Finding the strain along [1-100] under uniaxial stress that gives NaSn2As2 (R-3m) the wanted transverse strain

At which strain along [1-100] under uniaxial stress does the transverse strain of NaSn2As2 (R-3m) reach −0.424 %, within 0.050 %? We answer this with PBEsol calculations in VASP. We can run the calculations only at -1.5, -0.75, +0.75 and +1.5 %.

We start at −0.75 % and get 0.236 %. So far the result is too high. We know that a crystal that is stretched in one direction usually shrinks across it, so the next run uses +0.75 % and gives −0.242 %. A straight line through the last two points meets the target at roughly +1.32 %. At +1.5 %, the nearest setting, we get −0.451 %. That is within the tolerance, so no further runs are needed.

The table below lists every run described above, in the order we made them.

| strain (%) | transverse strain (%) |
|---|---|
| −0.75 | 0.236 |
| 0.75 | −0.242 |
| 1.5 | −0.451 |